### Which biaxial strain in the (0001) plane brings Zn2GeSnO6 (R3) to the wanted mean nearest-neighbour distance?

We calculate the mean nearest-neighbour distance of Zn2GeSnO6 (R3) with PBE in CP2K 2026.2 at several values of the biaxial strain in the (0001) plane, and stop when it reaches 1.940 Å within 0.002 Å. At present the workflow accepts just the settings -4.5, -3, -1.5 and 0 %.

Our first run uses 0 % and returns 1.977 Å. The current value is too high, and stretching a crystal usually moves its atoms apart. The next run therefore uses -1.5 % and returns 1.963 Å. Drawing a straight line through the last two results, we expect the target at about -4.0 %. The closest setting we can use is -4.5 %, which gives 1.939 Å. That meets the tolerance, and the search for 1.940 Å ends here.